I searched for the pressure at which the volume per atom of Cs2AgBiBr6 (Fm-3m) comes to 34.334 Å³, with a tolerance of 0.200 Å³, running PET-MAD-S 1.6 in UPET 0.3.1. For this I'm restricted to runs at 0, 1.5, 3 and 4.5 GPa.

First I tried 4.5 GPa. That gives 31.872 Å³. At this point the value is too low. Since pressure lowers the volume per atom, I moved to 3 GPa, which gave 33.000 Å³. Linearly, the last two runs point to about 1.2 GPa. I used 1.5 GPa, the nearest available setting, which comes out at 34.432 Å³. Since this is within the tolerance, I ended the search here.